Goal: a density of 5.44 g/cm³ (tolerance 0.01 g/cm³) for ZrHfSeS3 (P3m1), by adjusting the strain along [0001] under uniaxial stress. Method: MACE-MPA-0+D3(BJ) in MACE. The available settings are limited to -1, 0, +1 and +2 %, and I have no runs at any other value.

At 0 %, the first result was 5.49 g/cm³.

The value so far is too high. Since stretching a crystal usually lowers its density, I moved to +2 %, which gave 5.40 g/cm³.

A straight line through the last two runs reaches the target at about +1.1 %. The nearest available setting is +1 %, which gave 5.44 g/cm³.

The result lies within the tolerance of the target, so no further runs are needed.